The question was at which pressure the volume per atom of ScB5N6 (R32) reached 9.28 Å³, within 0.02 Å³. It was answered with PBE+D3(BJ) calculations in VASP 6.6.1. Runs were available for 0, 0.5, 1 and 1.5 GPa, and only for these.

Starting at 0 GPa, the calculation returned 9.50 Å³.

It is known that pressure lowers the volume per atom. With the value too high, 1 GPa was chosen next and gave 9.28 Å³.

Since this met the target within the tolerance, the search was complete after two runs.